## Matching the mean nearest-neighbour distance of Te (P3_121) to a target by changing the biaxial strain in the (0001) plane

Calculations with PET-MAD-S 1.6 in UPET 0.3.1 are used to find at which biaxial strain in the (0001) plane the mean nearest-neighbour distance of Te (P3_121) comes to 2.8335 Å, within 0.0006 Å. Only the settings -1, -0.5, 0, +0.5 and +1 % can be used.

First run: +1 %, giving 2.8252 Å. The search started at an end of the range. That result is too low. The remaining settings all lie on one side. We run +0.5 % next and obtain 2.8280 Å.

Drawing a straight line through the last two results gives about −0.48 %. At −0.5 %, the nearest setting, the result is 2.8335 Å. This is within the tolerance, so the search ends.